Search of crystals that contain indium for a crystal of given minimum direct gap

I search 17 crystals that contain indium for a minimum direct gap of 2.7 eV ± 0.1 eV, calculating one candidate after another with r2SCAN+rVV10 in VASP. All calculations start from structures relaxed with PBE.

The table shows the mean atomic mass, which is known for all candidates.

```json
[
  {"candidate": "Y6ScInN8", "structure": "C2/m", "mean atomic mass (u)": 50},
  {"candidate": "YIn2N3", "structure": "P-3m1", "mean atomic mass (u)": 60},
  {"candidate": "Cs2InAuBr6", "structure": "Pmn2_1", "mean atomic mass (u)": 106},
  {"candidate": "GaInAsP", "structure": "Pmm2", "mean atomic mass (u)": 73},
  {"candidate": "InCuO2", "structure": "P6_3/mmc", "mean atomic mass (u)": 53},
  {"candidate": "CeIn2PbO6", "structure": "R32", "mean atomic mass (u)": 67},
  {"candidate": "AlIn3AsP3", "structure": "R3m", "mean atomic mass (u)": 67},
  {"candidate": "In2AsP", "structure": "Pmn2_1", "mean atomic mass (u)": 84},
  {"candidate": "AlInO3", "structure": "Cc", "mean atomic mass (u)": 38},
  {"candidate": "GaInN2", "structure": "P-4m2", "mean atomic mass (u)": 53},
  {"candidate": "AlInS3", "structure": "P6_3/mmc", "mean atomic mass (u)": 48},
  {"candidate": "AlGaIn2O6", "structure": "R3", "mean atomic mass (u)": 42},
  {"candidate": "InAlN2", "structure": "Pmc2_1", "mean atomic mass (u)": 42},
  {"candidate": "ScInSe3", "structure": "Cm", "mean atomic mass (u)": 79},
  {"candidate": "ScInS3", "structure": "Cm", "mean atomic mass (u)": 51},
  {"candidate": "Sc2In3N5", "structure": "R-3m", "mean atomic mass (u)": 50},
  {"candidate": "AlGaIn2O6", "structure": "Cm", "mean atomic mass (u)": 42}
]
```

Within crystals that contain indium, earlier results link a higher mean atomic mass to a smaller minimum direct gap in most cases. I let this steer the search.

1. The first candidate is YIn2N3, and its minimum direct gap comes out as 1.2 eV.
2. Too low. I pick AlInO3, with a lower mean atomic mass of 38 u, and get 2.7 eV.

This is the crystal I was looking for, so the search ends here.